Crystals that contain iodine with a chosen band gap

Among 14 crystals that contain iodine, one is wanted with a band gap of 2.110 eV, give or take 0.100 eV. The band gap comes from PBEsol calculations in Quantum ESPRESSO, run for one candidate at a time.

The table below lists the formation energy of each candidate, taken from earlier calculations.

```
candidate,structure,formation energy (eV/atom)
Hg2PI,R3m,-0.11
SrCaI2F2,R-3m,-2.75
CsAuICl2,Fmmm,-1.05
CaH12I2O6,P321,-1.23
Cu3IO,Pm-3m,-0.04
Cs2BaSnI6,P4/m,-1.48
Ca2BiI,P3m1,-1.21
Na3IO,Pm-3m,-1.33
Sn2SbI,P-6m2,-0.22
PtI2,P2_1/c,-0.35
Cs2Cd2I3Br3,R-3m,-1.24
Cs2PbI3Cl3,R3m,-1.21
MgZnPI,Pmm2,-0.55
Li4PbSe2I2,P4/mmm,-1.02
```

As a guide, earlier results show that crystals that contain iodine with a higher formation energy mostly have a smaller band gap.

The first candidate is Cu3IO, and its band gap comes out as 0.000 eV. That is too low, so the next candidate has a lower formation energy: Na3IO, with -1.33 eV/atom. It gives 2.081 eV. That matches 2.110 eV within the tolerance, so this crystal is the one sought, found after two runs.